## Which of the crystals that contain lanthanum has the wanted formation energy

To find a crystal with a formation energy of -0.8351 eV/atom, within 0.1000 eV/atom, among 11 crystals that contain lanthanum, we calculate the formation energy of the candidates one by one, with MACE-MPA-0 in MACE.

Earlier calculations give the volume per atom of each candidate, as listed below.

```
candidate,volume per atom (Å³)
LaScB2O6 (R-3),12.0
Li2LaIn (Heusler),22.2
La2LuYO6 (P2_1/c),15.1
CaLa2CdAg4 (P4/mmm),25.7
La4Y2O9 (R3),15.7
La2GaAgAu4 (R-3m),23.0
LaRu3As2 (P6/mmm),17.8
LaNbPb2O6 (P4/mmm),16.4
La2Hg3Pt3 (Amm2),23.7
La2AlFeSe6 (Fm-3m),23.2
La5YO9 (P3m1),16.1
```

Earlier results for crystals that contain lanthanum show that those with a larger volume per atom mostly have a higher formation energy, and this guides the choice.

1. Our first choice is LaNbPb2O6. The result is -2.0490 eV/atom.
2. That is too low, so we turn to a crystal with a larger volume per atom: Li2LaIn, whose volume per atom is 22.2 Å³. It gives -0.3323 eV/atom.
3. That is too high, so we turn to a crystal with a smaller volume per atom: LaRu3As2, whose volume per atom is 17.8 Å³. It gives -0.4842 eV/atom.

Here the search comes to an end, and without a result. What the computations and the guiding rule tell us is that the volume per atom of the wanted crystal lies between 16.4 Å³ and 17.8 Å³. None of the candidates still untried sits in that range. For reference, the closest we got was -0.4842 eV/atom, for LaRu3As2, across three runs in total.